### Target electron affinity in sheets that contain tellurium

We calculate the electron affinity of 8 sheets that contain tellurium one after the other with revTPSS in VASP 6.6.1, until a value lies within 0.1 eV of 4.4 eV.

The candidates and their mean nearest-neighbour distances, as obtained in earlier calculations, are as follows.

```
candidate     mean nearest-neighbour distance (Å)
W2MoTe2Se2S2                                2.495
PbBi2Te4                                    3.128
WMoTe4                                      2.711
Bi2Te3                                      3.096
W2MoTe4Se2                                  2.629
GeBi2Te4                                    3.021
InTe                                        2.820
Ge2Bi2Te5                                   3.007
```

Within sheets that contain tellurium, earlier results link a larger mean nearest-neighbour distance to a larger electron affinity in most cases. Candidates are chosen with this in mind.

Candidate 1, GeBi2Te4, yields 4.2 eV. Too low. Next is PbBi2Te4, whose mean nearest-neighbour distance is larger at 3.128 Å. Result: 4.4 eV. This crystal fits the requirement within the tolerance, which completes the search after two runs.